I now ask what pressure brings the lattice parameter c of In2PN (P3m1) to 6.4073 Å, allowing a tolerance of 0.0040 Å. To find out, I carried out a series of PBE calculations in Quantum ESPRESSO 7.5. Calculations are available only at the following settings: 0, 1, 2 and 3 GPa.

A first calculation at 3 GPa yields 6.3766 Å.
It is known that pressure usually shortens the lattice parameters. With the current value too low, this points me towards 1 GPa, where the result is 6.4156 Å.
The results at 1 GPa and 3 GPa fall on either side of the target. A run at 2 GPa, between them, gives 6.3955 Å.
The closest I can get is 1 GPa, which gives 6.4156 Å. The target of 6.4073 Å lies between the results for 1 GPa and 2 GPa, neighbouring settings with no other available setting between them, and neither is within the tolerance. Joining the two results by a straight line, I find the target at about 1.4 GPa.